Using PET-OMAD-S in UPET, we search 10 crystals of space group Pmmm for one with a shear modulus of 57.5 GPa, allowing a deviation of 6.0 GPa. Candidates are calculated one at a time. The table below collects the mean nearest-neighbour distance of the candidates, taken from earlier calculations.

| candidate | mean nearest-neighbour distance (Å) |
|---|---|
| LiLaCdSbAs | 2.859 |
| CsPbI2Cl | 3.211 |
| Mg2Sn2TeSe2S | 2.825 |
| Ta3VC4 | 2.163 |
| HfNb7N8 | 2.177 |
| ZrNb7N8 | 2.182 |
| Ti3NbSi2Ge2 | 2.598 |
| TiNb7N8 | 2.164 |
| LiYInP2 | 2.627 |
| GaIn3Te4 | 3.014 |

The choice of candidate is guided by earlier results for crystals of space group Pmmm, in which a larger mean nearest-neighbour distance mostly came with a lower shear modulus. The first candidate is LiYInP2, with a shear modulus of 30.2 GPa. That is too low. Moving to a smaller mean nearest-neighbour distance, we take Ti3NbSi2Ge2, whose mean nearest-neighbour distance is 2.598 Å. Its result is 43.6 GPa. The value falls short of the target, so we go to a smaller mean nearest-neighbour distance. For ZrNb7N8 (mean nearest-neighbour distance 2.182 Å), the result is 152.1 GPa. The search ends without finding the crystal. As the rule guiding the search and the results so far suggest, its mean nearest-neighbour distance should be between 2.182 Å and 2.598 Å. No candidate that has not yet been tried lies in this interval. Of the crystals computed, Ti3NbSi2Ge2 gave the closest value, 43.6 GPa.